I want to find the biaxial strain in the (11-20) plane at which GaP (R-3m) has a mean nearest-neighbour distance of 2.29 Å, to within 0.01 Å. The runs use PBE in VASP. For reference, the settings that can be run are -1, 0, +1 and +2 %. Values in between cannot be computed directly.

At 0 % the result is 2.31 Å. The value so far is too high. Since stretching a crystal usually moves its atoms apart, the next run moves to -1 %, which gives 2.29 Å. This meets the target of 2.29 Å within the tolerance, which ends the search.